This section seeks, among 11 crystals of three elements, a crystal whose formation energy equals -1.2474 eV/atom to within 0.1000 eV/atom, with each candidate calculated in turn using r2SCAN as implemented in VASP 6.6.1.

The table below gives the mean nearest-neighbour distance of the candidates, taken from earlier calculations.

```
candidate   structure  mean nearest-neighbour distance (Å)
Rh2SiGe        Pmc2_1                                2.429
Si3Ge11Sn2         Pm                                2.452
TaSbO5           Cmmm                                1.902
K5AgTe3         P-62m                                3.157
Co2SeS          P-6m2                                2.356
Pd3PtGe4       Cmc2_1                                2.491
Al4Co2Ni           Cm                                2.420
ZrHfO4             Pc                                2.061
Rb3Ag3As2        R-3m                                2.952
Mg3ZnO4         P-6m2                                2.007
TaMoN2           Pmma                                2.186
```

Among crystals of three elements, a larger mean nearest-neighbour distance has mostly gone together with a higher formation energy in earlier results, which provides a guide for the search. For the first candidate, Al4Co2Ni, the result is -0.4492 eV/atom. Since this is too high, a crystal with a smaller mean nearest-neighbour distance is taken next: TaMoN2, with a mean nearest-neighbour distance of 2.186 Å, which gives -0.7956 eV/atom. The result lies above the target, so the next candidate should have a smaller mean nearest-neighbour distance. This is ZrHfO4, whose mean nearest-neighbour distance is 2.061 Å, and it yields -3.8464 eV/atom. Across the three runs carried out, no crystal met the requirement. The guiding rule and the values already obtained indicate that the desired mean nearest-neighbour distance should lie between 2.061 Å and 2.186 Å, and because none of the untried candidates falls inside these bounds, the search was brought to an end. The nearest value was found for TaMoN2, namely -0.7956 eV/atom.